### Search over pressure for a target density in Al2CoAg (Heusler)

Sought here is the pressure at which Al2CoAg (Heusler) attains a density of 6.90 g/cm³, within 0.02 g/cm³, as calculated with PET-OMat-S in UPET 0.3.1. Calculations can only be run at 0, 2.5, 5, 7.5 and 10 GPa.

The first run, at 5 GPa, gives 6.80 g/cm³.

So far the value is too low. Since pressure raises the density, the next setting lies on the side that corrects this, and 7.5 GPa gives 6.91 g/cm³. Since the result falls within the tolerance of the target, the search ends.